Aim of this series: pick out, from 11 crystals that contain sodium, a crystal with a density of 2.8 g/cm³ within 0.1 g/cm³, calculating one candidate at a time with PBE+D3(BJ) in the unnamed code.

The mean atomic mass of each candidate was already known:

| candidate | mean atomic mass (u) |
|---|---|
| NaH (rock salt) | 12.00 |
| NaC12 (P6/mmm) | 12.86 |
| NaSrHfNbO6 (F-43m) | 47.80 |
| NaI4 (C2/m) | 106.12 |
| Na2S (P-3m1) | 26.01 |
| Na3TeH (Pm-3m) | 39.52 |
| NaH (CsCl type) | 12.00 |
| Na2S (antifluorite) | 26.01 |
| NaI (I4_1/amd) | 74.95 |
| Na3HSe (Pm-3m) | 29.79 |
| NaC8 (P6/mmm) | 13.23 |

Guide for the choice: in earlier results for crystals that contain sodium, those with a higher mean atomic mass mostly also had a higher density.

The first crystal calculated was Na3TeH, with a result of 3.3 g/cm³. To bring the value down toward the target, a lower mean atomic mass was tried: Na3HSe, at 29.79 u, which gave 2.8 g/cm³. That matched the target of 2.8 g/cm³ within the tolerance, and the search among crystals stopped here.